Calculations with MACE-MPA-0 in MACE were performed for one candidate at a time, to identify which of 15 crystals of space group P2/m has a density of 8.7 g/cm³ within 0.3 g/cm³.

Known values of the mean atomic mass for the candidates are as follows.

\begin{tabular}{lr}
\hline
candidate & mean atomic mass (u) \\
\hline
HfNb2MoN4 & 64.53 \\
ScAl5In2N8 & 32.60 \\
Al5Co & 32.31 \\
ZrWMo2N4 & 65.37 \\
TiNb2Re & 104.97 \\
CoNiPdPt & 104.78 \\
Co2PtRh & 103.96 \\
NaLaZrTiO6 & 39.70 \\
ScAlGaInN4 & 39.06 \\
Fe3CoNiPt3 & 108.80 \\
TiTaNb2C4 & 57.83 \\
ZrHfO & 95.24 \\
Ti2TaNbMo4 & 94.17 \\
TiNb3O8 & 37.88 \\
HfTiO & 80.79 \\
\hline
\end{tabular}

The choice of candidates relied on earlier results for crystals of space group P2/m, in which the density is mostly higher where the mean atomic mass is higher.

The search starts with NaLaZrTiO6, which gives 5.1 g/cm³. To raise the result, a candidate with a higher mean atomic mass was selected: HfTiO, with 80.79 u. It gives 9.7 g/cm³. A straight line through the last two points reaches the target at a mean atomic mass of about 71.86 u. Among the candidates not yet calculated, ZrWMo2N4 (65.37 u) is closest and yields 10.2 g/cm³. The result for ZrWMo2N4 moved away from the target, contrary to the rule of thumb, so the mean atomic mass alone does not determine the outcome. The search was continued. Since the value exceeds the target, TiTaNb2C4 was taken next because of its lower mean atomic mass of 57.83 u. The result is 8.7 g/cm³. This crystal meets the criterion, and the search stops here.